### Tuning the lattice parameter b of Hf3Si3N8 (Imm2) by adjusting the pressure

We want to find the pressure at which Hf3Si3N8 (Imm2) has a lattice parameter b of 6.1102 Å, allowing a tolerance of 0.0060 Å. The calculations use PET-OMAD-S+D3(BJ) in UPET 0.3.1. The calculations are restricted to the following settings: 0, 4, 8 and 16 GPa.

The first run, at 8 GPa, gives 6.0553 Å.

With the value too low, the choice of the next setting follows from the fact that pressure usually shortens the lattice parameters. Accordingly, 0 GPa is tried next, and it yields 6.1102 Å.

The search is therefore complete after two runs.